Target band gap in crystals of space group C2: candidate search

10 crystals of space group C2 are candidates. Goal: band gap 6.631 eV within 0.200 eV. The band gap of each is computed in turn with PBE0@PBE in GPAW 26.7.0. Structures: relaxed with r2SCAN prior to these calculations. The table lists the mean atomic mass of each candidate, known beforehand.

| candidate | mean atomic mass (u) |
|---|---|
| La3Y3Nb2O14 | 49.7 |
| ZrSi2GeO8 | 29.0 |
| Sn2SeS3 | 68.8 |
| CdGe2SnO7 | 44.4 |
| CaMgHN | 19.8 |
| Si4GeSnO12 | 27.5 |
| Si3Ge2SnN8 | 32.9 |
| Cs2GePbO4 | 76.2 |
| Al2GaIn2Sb4As | 91.5 |
| Si2GeO6 | 25.0 |

The choice relies on earlier results for crystals of space group C2: where the mean atomic mass is higher, the band gap is mostly smaller.

Al2GaIn2Sb4As is calculated first: 1.417 eV.

That is too low. Next comes a crystal with a lower mean atomic mass: Si2GeO6, at 25.0 u. It gives 7.566 eV.

By a linear estimate from the last two results, the target lies at about 35.1 u in mean atomic mass. Next is Si3Ge2SnN8 (32.9 u): 4.503 eV.

The last two results, joined by a straight line, place the target near a mean atomic mass of 27.4 u. Si4GeSnO12, with 27.5 u, is closest of those left. Result: 6.552 eV.

With a target of 6.631 eV, this crystal meets the criterion, and no further crystals are needed.